Which of 15 crystals of space group I4/mmm has a shear modulus of 112 GPa within 4 GPa? The shear modulus is calculated with MACE-MPA-0 in MACE, one candidate at a time. The volume per atom of each candidate, known from earlier calculations, is listed below.

\begin{tabular}{lr}
\hline
candidate & volume per atom (Å³) \\
\hline
MgZn2CdO4 & 11.0 \\
CsRb5Br2O2 & 35.2 \\
HfCo2Pt2 & 15.8 \\
Ta8Pd & 18.0 \\
ZnSn4Te5 & 31.2 \\
Hf2CrCN2 & 10.8 \\
Ni3PtSi4Ge4 & 15.6 \\
La2NiS4 & 22.7 \\
SrMnPb2 & 30.7 \\
FeNi2Pd & 12.4 \\
NaAgS & 28.2 \\
Sc2Al2As3N & 18.0 \\
Fe2Co3Pt2 & 12.8 \\
TiNb2N3 & 10.5 \\
V7Co & 13.0 \\
\hline
\end{tabular}

Earlier results for crystals of space group I4/mmm show that those with a larger volume per atom mostly have a lower shear modulus, which guides the choice. The first candidate, HfCo2Pt2, gives 35 GPa. The value falls short of the target, so TiNb2N3, with a smaller volume per atom of 10.5 Å³, comes next and gives 112 GPa. This result is within tolerance of the target, so this is the crystal sought.